We want to know at which biaxial strain in the (001) plane the band gap of GeSnN2 (Ima2) comes to 0.63 eV, allowing 0.01 eV either way. PBEsol calculations in VASP 6.6.1 will tell us. The available runs cover 0, +0.5, +1 and +1.5 %, and no other settings.

At 0 %, the first calculation gives 0.60 eV.
Our first run sat at the end of the range of settings, and its value came out too low. Only settings on one side remain, so we try +1 % next, which gives 0.65 eV.
Drawing a straight line through the last two results, we expect the target at about +0.60 %. We run at the closest available setting, +0.5 %, and get 0.63 eV.
The result is within the tolerance, and the search is finished after three runs.

The table gives the complete set of runs described above, from first to last.

| strain (%) | band gap (eV) |
|---|---|
| 0 | 0.60 |
| 1 | 0.65 |
| 0.5 | 0.63 |